At which biaxial strain in the (001) plane does the volume per atom of Ti3NbSi2Ge2 (Pm) come to 16.009 Å³, within 0.040 Å³? The question is addressed by calculations with PBE, carried out in the unnamed code. Because the runs were restricted to -1.5, 0, +1.5 and +3 %, intermediate settings are not considered here.

The first run, at 0 %, gives 15.746 Å³.

It is known that stretching a crystal usually gives it more volume. With the current value too low, the search therefore continues at +3 %, where the result is 16.216 Å³.

The last two runs, joined by a straight line, point to roughly +1.7 %. Since +1.5 % is the nearest setting available, it is calculated next and gives 15.984 Å³.

In total three runs were needed, as this result falls within the tolerance.